The target is a lattice parameter b of 6.279 Å for GaAlSb2 (P-4m2), within 0.010 Å. The setting to vary is the share of Ga replaced by In. Each run uses PBE in VASP. Only the following settings can be computed: 0, 33.3, 66.7 and 100 %.

A run at 100 % comes first. It returns 6.412 Å. An extreme setting was tried first. The value there is too high. Only one direction is left open. Setting 66.7 % is run next. It yields 6.352 Å. The linear estimate from the last two runs is about 26 %. We run the nearest setting, 33.3 %. The result is 6.286 Å. The result is close enough to 6.279 Å. No further run is needed.